Target: a Fermi velocity of 5.542 ×10⁵ m/s ± 0.007 ×10⁵ m/s for TiMoCN (R3m), by adjusting the pressure. Calculations: PBEsol, Quantum ESPRESSO. Settings available for runs: 0, 3, 6 and 9 GPa. Intermediate values are not covered.

A first run at 0 GPa yields 5.389 ×10⁵ m/s. 6 GPa is tried next and gives 5.492 ×10⁵ m/s. It was the only direction left, because the first run used an extreme setting and its value was too low. From a linear estimate the target lies at about 8.9 GPa. Running at the nearest setting, 9 GPa, yields 5.539 ×10⁵ m/s. That is close enough to the target of 5.542 ×10⁵ m/s, and no further runs are needed.

The runs discussed on this page are summarised in the table below, in the order they were made.

| pressure (GPa) | mean Fermi velocity (×10⁵ m/s) |
|---|---|
| 0 | 5.389 |
| 6 | 5.492 |
| 9 | 5.539 |